**Finding the biaxial strain in the (001) plane that gives TiO2 (rutile) the volume per atom we want**

We want the biaxial strain in the (001) plane at which the volume per atom of TiO2 (rutile) reaches 10.60 Å³, within 0.02 Å³, and we find it with SevenNet-l3i5 calculations in SevenNet. The runs are limited to -1.5, -0.75, 0, +0.75 and +1.5 %, and nothing in between.

We start at 0 % and get 10.70 Å³. Right now we are too high. Here the physics helps: stretching a crystal usually gives it more volume. That points us to -1.5 %, which gives 10.50 Å³. A straight line through our last two results says about -0.75 %. We pick -0.75 %, the setting nearest to it, and get 10.60 Å³. We are within the tolerance now, so we can stop. In total it takes three runs.

The table below lists every run from above, in the order we ran them.

<table>
<tr><th>strain (%)</th><th>volume per atom (Å³)</th></tr>
<tr><td>0</td><td>10.70</td></tr>
<tr><td>-1.5</td><td>10.50</td></tr>
<tr><td>-0.75</td><td>10.60</td></tr>
</table>